Target: an elastic constant C11 of 419.3 GPa within 6.0 GPa, among 10 crystals of space group I4/mmm that contain molybdenum. Each candidate was calculated individually with EAM using LAMMPS 22 Jul 2025.

The volume per atom of each candidate, taken from earlier calculations, is listed below.

| candidate | volume per atom (Å³) |
|---|---|
| Ta2Mo3 | 16.472 |
| TaW2Mo2 | 16.160 |
| TiMo8 | 15.776 |
| Ta2Mo5 | 16.188 |
| TiMo2 | 16.078 |
| WMo8 | 15.683 |
| TaMo2 | 16.296 |
| W4Mo3 | 15.895 |
| TaW5Mo2 | 16.077 |
| WMo2 | 15.800 |

Earlier results for crystals of space group I4/mmm that contain molybdenum show that those with a larger volume per atom mostly have a lower elastic constant C11. This trend guided the choice of candidates.

The calculation for TaW5Mo2, taken first, yields 456.0 GPa. The result is too high. The next candidate, Ta2Mo5, has a larger volume per atom (16.188 Å³) and gives 373.1 GPa. From a straight line through the previous two results, the target corresponds to a volume per atom of about 16.126 Å³. TaW2Mo2, at 16.160 Å³, is nearest among those left. Its result is 423.5 GPa. With this result within the tolerance, the search is complete. It required three runs.